Dependence of the band gap of Si3N4 (P31c) on biaxial strain in the (0001) plane

At which biaxial strain in the (0001) plane does Si3N4 (P31c) attain a band gap of 6.411 eV, to within 0.020 eV? This was determined from mBJ calculations performed with VASP 6.6.1. Prior to these calculations, the geometries were relaxed with PBEsol. Calculations are available only at the following settings: -3, -2, -1 and 0 %.

The search started at 0 % with a result of 6.030 eV. A value below the target at the limiting setting restricted the search to the settings on the opposite side. Accordingly, -2 % was chosen for the second run, and it gave 6.414 eV. The tolerance is thus satisfied, and the search terminates after two runs. Interpolated between the runs, exactly 6.411 eV would be attained at roughly -1.98 %.